**Workflow record: lattice parameter c of Sb (R-3m) controlled by pressure**

The aim was to find the pressure at which the lattice parameter c of Sb (R-3m) reached 11.193 Å, within 0.040 Å. Calculations with PBE in VASP were used to answer this. Runs were possible only at the following settings: 0, 1.5, 3 and 6 GPa.

At 6 GPa, the first run gave 10.670 Å. The run left the value too low. As pressure usually shortens the lattice parameters, the setting was moved to 3 GPa, and the result was 10.988 Å.

The last two runs, joined by a straight line, pointed to about 1.1 GPa. At 1.5 GPa, the closest available setting, the result was 11.190 Å. The result lay close enough to the target of 11.193 Å, so the search stopped here.